This search looked among 9 crystals that contain gallium for one with a minimum direct gap of 3.7 eV, within 0.1 eV. Candidates were calculated one after another using r2SCAN+D4 in VASP 6.6.1. The structures used here had first been relaxed with PBE. The mean atomic mass of every candidate was already known and is listed below.

| candidate | structure | mean atomic mass (u) |
|---|---|---|
| CaGa2P2 | P6_3/mmc | 48 |
| GaHgO2 | Cmmm | 76 |
| GaIn3As2P2 | P-4m2 | 78 |
| GaInBi2O6 | P-6m2 | 70 |
| Al3GaSbAs2P | Amm2 | 57 |
| MgGa2O4 | spinel | 33 |
| MgGa2O4 | R3m | 33 |
| Li4GaIn3Se8 | R3m | 67 |
| AlGaIn2O6 | P-6m2 | 42 |

In earlier results for crystals that contain gallium, those with a higher mean atomic mass mostly had a smaller minimum direct gap, and this trend guided the search. Li4GaIn3Se8 was taken as the first candidate. Its minimum direct gap was 0.5 eV. This was too low, so a crystal with a lower mean atomic mass came next: MgGa2O4 (spinel), with a mean atomic mass of 33 u. It gave 3.7 eV. MgGa2O4 (spinel) met the target with 3.7 eV, after two runs.